At which biaxial strain in the (001) plane does the effective electron mass of TaN (I4_1md) come to 0.476 mₑ, within 0.004 mₑ? We answer this with r2SCAN calculations in GPAW. Runs are possible only at -2, -1, 0 and +1 %.

Run 1 at +1 % gives 0.507 mₑ. Since the first run, at an extreme setting, came out too high, settings on only one side are left. Next: 0 %, giving 0.476 mₑ. This is close enough to the target, and the search ends after two runs.